**The pressure at which NiPtSi2 (Pmn2_1) reaches a target lattice parameter b**

The aim is to find the pressure that brings the lattice parameter b of NiPtSi2 (Pmn2_1) to 5.341 Å within 0.005 Å. We calculate this with PBE in SIESTA. We compute this quantity only at 0, 3, 6, 9 and 12 GPa.

The first run, at 0 GPa, gives 5.413 Å.

The value so far is too high. Since pressure usually shortens the lattice parameters, the next run uses 3 GPa, which gives 5.384 Å.

This moves toward the target without reaching it. A further step to 6 GPa gives 5.361 Å.

From a linear estimate, the target lies at about 8.6 GPa. The nearest setting we can use is 9 GPa, and it yields 5.339 Å.

This result lies within the tolerance, and the search ends.